Problem: find a crystal among 8 crystals of space group Pna2_1 that contain nitrogen with a lattice parameter c of 5.47 Å, within 0.02 Å. Method: calculate the lattice parameter c with PET-MAD-S 1.6 in UPET, candidate by candidate.

For all candidates, the mean atomic mass is known in advance:

| candidate | mean atomic mass (u) |
|---|---|
| ZnSnN2 | 53.0 |
| InAlN2 | 42.5 |
| ZnGeN2 | 41.5 |
| BeSiN2 | 16.3 |
| MgSiN2 | 20.1 |
| ZnSiN2 | 30.4 |
| ScInN2 | 46.9 |
| MgGeN2 | 31.2 |

Among crystals of space group Pna2_1 that contain nitrogen, a higher mean atomic mass mostly goes with a larger lattice parameter c, according to earlier results. We use this to choose the next candidate.

1. We begin with MgGeN2. Its lattice parameter c comes out as 5.18 Å.
2. To bring the value up, we pick a crystal whose mean atomic mass is higher: InAlN2, at 42.5 u. The result is 5.36 Å.
3. From a straight line through the two latest results, we expect the target near a mean atomic mass of 49.4 u. The nearest remaining candidate is ScInN2, with 46.9 u, which gives 5.48 Å.

This is the crystal we were looking for, so the search ends here.